Effective hole mass as the selection criterion among crystals of four elements

The aim was to find which of 9 crystals of four elements had an effective hole mass of 1.287 mₑ, within 0.050 mₑ. The effective hole mass was calculated for one candidate at a time with r2SCAN in the unnamed code.

For reference, the candidates' minimum direct gaps from earlier calculations were as follows.

| candidate | structure | minimum direct gap (eV) |
|---|---|---|
| BaCaTi2O6 | Pmm2 | 2.781 |
| In6SbAsP4 | C222 | 0.469 |
| LuScB2O6 | R-3 | 5.031 |
| ThZrTiO6 | Cm | 3.798 |
| AlInAsP | P3m1 | 1.340 |
| Ca2Zr2S3O3 | Fmm2 | 1.778 |
| Cd2SiSnP4 | I-4 | 1.577 |
| La2ZrPbO6 | R32 | 2.095 |
| BaHfAl2O6 | R32 | 3.823 |

The choice of candidates followed a trend seen in earlier results for crystals of four elements: where the minimum direct gap was larger, the effective hole mass was mostly larger as well.

First, AlInAsP was calculated. Its effective hole mass came out as 0.237 mₑ. Since the value fell short of the target, ThZrTiO6 was chosen for its larger minimum direct gap of 3.798 eV. Its result was 1.588 mₑ. A straight line through the two latest results set the target near a minimum direct gap of 3.250 eV, so BaCaTi2O6, at 2.781 eV, was calculated next. It gave 1.270 mₑ. With this result inside the tolerance, the crystal was identified and no further candidates were examined. The search used three runs.